Screening crystals of space group R3c for a target density

Target: a density of 6.12 g/cm³, within 0.09 g/cm³, among 12 crystals of space group R3c. Candidates are calculated one at a time with PBE in CP2K. Candidates, with mean atomic mass as already known:

```
candidate  mean atomic mass (u)
ZnGeO3                       37
MnSnO3                       44
GaInS3                       56
AlInO3                       38
ScInO3                       42
HfCdO3                       68
AlBiSe3                      95
TiAlO3                       25
ZnSiO3                       28
GaInO3                       47
AlGaO3                       29
ZnSnO3                       46
```

Guide for the choice: in earlier results on crystals of space group R3c, those with a higher mean atomic mass mostly had a higher density.

AlInO3 is calculated first: 5.95 g/cm³. The value is too low. ScInO3, with a higher mean atomic mass of 42 u, comes next and gives 5.45 g/cm³. The value for ScInO3 departs from the target, against expectation from mean atomic mass. Other factors matter. The search continues. Being below the target, this pointed towards a higher mean atomic mass, so I took GaInS3 next, with a mean atomic mass of 56 u, and got 4.44 g/cm³. GaInS3 moves the value away from the target. The rule of thumb fails here, and mean atomic mass is not the only factor. The search continues. Since the result is too low, we look for a higher mean atomic mass. AlBiSe3 has 95 u. Its result is 6.04 g/cm³. This crystal matches the target of 6.12 g/cm³. The search ends after four runs.